**Finding the biaxial strain in the (001) plane that gives RuO2 (rutile) a chosen density**

For RuO2 (rutile), the question is which biaxial strain in the (001) plane brings the density to 6.975 g/cm³, within 0.020 g/cm³. Runs with PET-MAD-S 1.6 in UPET 0.3.1 settle it. Calculations are available only at the following settings: -2.4, -1.2, 0, +1.2 and +2.4 %.

We begin at 0 % and obtain 7.085 g/cm³. The value so far is too high. Since stretching a crystal usually lowers its density, the next setting lies on the side that corrects this, and it is +2.4 %. It gives 6.868 g/cm³. By a linear estimate from the two latest runs the target lies at about +1.2 %, so the next run is made at +1.2 %, the nearest setting available. It gives 6.973 g/cm³. This is close enough to the target, and no further run is needed.